We set out to find which pressure gives MgB2 (P6/mmm) a c-axis Drude plasma energy of 6.974 eV, within 0.020 eV, by calculating with PBE in VASP 6.6.1. Any answer has to come from a short list, since runs are available at 0, 3, 6 and 9 GPa and nowhere in between.

The first run, at 0 GPa, gives 6.803 eV.

The search began at an extreme setting, and the result came out too low. That leaves settings on one side only. Trying 6 GPa next gives 7.041 eV.

On a straight line through the last two points, the target falls at about 4.3 GPa. The closest setting we can use is 3 GPa, and it yields 6.929 eV.

The target of 6.974 eV falls in the gap between two neighbouring settings, 3 GPa and 6 GPa, and neither result is within the tolerance. The search therefore stops with 3 GPa as the closest, at 6.929 eV. Drawing a straight line between the two results suggests the target would be met at about 4.2 GPa.